Screening films that contain aluminium for a target ionisation energy

Among 12 films that contain aluminium, one with an ionisation energy of 6.106 eV to within 0.070 eV is sought. Candidates are calculated one after another, using PBE+D3(BJ) in VASP. The calculations used structures previously relaxed with PBE.

For each candidate, the band gap from earlier calculations is given in the following table.

```
candidate       crystal structure                     film  band gap (eV)
Al2O3(0001)                  R-3c                    6.6 Å           4.85
AlBiO3(11-20)                 R3c                    8.1 Å           2.84
AlInSbP(11-20)               P3m1                    8.5 Å           0.94
Al2AsP(11-20)                P3m1                    7.9 Å           1.83
Al2InAsP2(010)                  –  12 Å, As at the surface           1.03
Al4SiC2(11-20)                  –   7 Å, Si at the surface           0.30
AlBAs2(11-20)                 R3m                    9.3 Å           0.43
AlInO3(001)                  C2/m                    5.9 Å           1.03
LaAlO3(100)                I4/mcm                   10.8 Å           3.76
AlN(10-10)               P6_3/mmc                    8.6 Å           1.77
LiAlO2(001)              P4_12_12                    4.7 Å           3.50
Al2GaAs3(100)                Imm2                    8.1 Å           1.15
```

Earlier results for films that contain aluminium show that those with a larger band gap mostly have a higher ionisation energy. This guides the choice of candidates.

Starting with Al2O3(0001), the calculated ionisation energy is 6.923 eV. This is above the target, so a crystal with a smaller band gap is taken next: LiAlO2(001), with a band gap of 3.50 eV. It gives 6.060 eV. The result agrees with the target of 6.106 eV within the tolerance, and this crystal is therefore the one that was sought.